# Tuning the transverse strain of NaNO2 (Imm2) by strain along [001] under uniaxial stress

For NaNO2 (Imm2), the strain along [001] under uniaxial stress is sought at which the transverse strain equals 0.33 % within a tolerance of 0.03 %. The transverse strain is calculated with PBEsol using VASP. Calculations are available only at -1.6, -0.8, +0.8 and +1.6 %.

The search begins at +1.6 %, where the result is −0.30 %.

A crystal that is stretched in one direction usually shrinks across it, as is known. As the value so far is too low, the search continues with −0.8 %, which produces 0.16 %.

A straight line through the two most recent results suggests the target near −1.69 %. The closest available setting is at −1.6 %, and there the value is 0.33 %.

This satisfies the tolerance. The search therefore ends, having required three runs in total.

The runs described above are listed below in the order in which they were carried out.

| strain (%) | transverse strain (%) |
|---|---|
| 1.6 | −0.30 |
| −0.8 | 0.16 |
| −1.6 | 0.33 |